The question here is at which biaxial strain in the (001) plane the minimum direct gap of WMo3O12 (Pm) reaches 2.57 eV, within 0.02 eV. We answer it with PBE calculations in CP2K. The geometry of each crystal comes from an earlier relaxation with rev-vdW-DF2. Keep in mind that runs are possible only at 0, +1.5, +3 and +4.5 %, and at no other setting.

We begin at +1.5 %, which gives 2.40 eV. The result is too low, and we need a second point to know which way to move. At +3 % we get 2.52 eV. We keep going in the same direction, to +4.5 %, since the last step didn't reach the target. The result is 2.58 eV. That falls within the tolerance, so we are done.

Laid out in order, the runs look like this.

<table>
<tr><th>strain (%)</th><th>minimum direct gap (eV)</th></tr>
<tr><td>1.5</td><td>2.40</td></tr>
<tr><td>3</td><td>2.52</td></tr>
<tr><td>4.5</td><td>2.58</td></tr>
</table>